Which of the crystals that contain germanium meets a target elastic constant C11?

Among 9 crystals that contain germanium, we seek one with an elastic constant C11 of 80 GPa to within 7 GPa, calculating the elastic constant C11 with PET-OMat-S in UPET for one candidate at a time.

For each candidate, the volume per atom is already available from earlier calculations and is reported below.

```
candidate        structure  volume per atom (Å³)
Na2Al2SiGe            P4mm                 21.34
TaIrRuGe              P4mm                 15.09
Si5Ge5Pb2             P3m1                 25.06
Mn2CoRuGe2           P-6m2                 13.24
Ti3Ge                Pm-3n                 16.05
Zr3Ti3SiGe2          P-62m                 18.06
NiSiGe        half-Heusler                 14.51
La2Zn3Ni4Ge3        P6/mmm                 16.73
Ge3Sn2Pb2C             R3m                 28.21
```

Among crystals that contain germanium, previous calculations show that a larger volume per atom generally accompanies a lower elastic constant C11. The selection is informed by this correlation. For the first candidate, Mn2CoRuGe2, the calculated elastic constant C11 is 252 GPa. With the value too high, a larger volume per atom is sought, and Na2Al2SiGe (21.34 Å³) is selected. It returns 77 GPa. The result agrees with 80 GPa within the tolerance, so this crystal is the one sought.